### Tuning the volume per atom of Pd4SiGe3 (Pm) by pressure

The aim is to find the pressure at which the volume per atom of Pd4SiGe3 (Pm) reaches 15.25 Å³, within 0.09 Å³. Calculations with PET-MAD-S 1.6 in UPET are used to answer this. Calculations are available only at 0, 5, 10 and 20 GPa, so the question can be answered only for these settings.

A first calculation is made at 0 GPa and gives 15.86 Å³. Given that pressure lowers the volume per atom, and that the present value is too high, the setting 5 GPa follows. Its result is 15.29 Å³. The result is close enough to the target value of 15.25 Å³, so the search ends after two runs.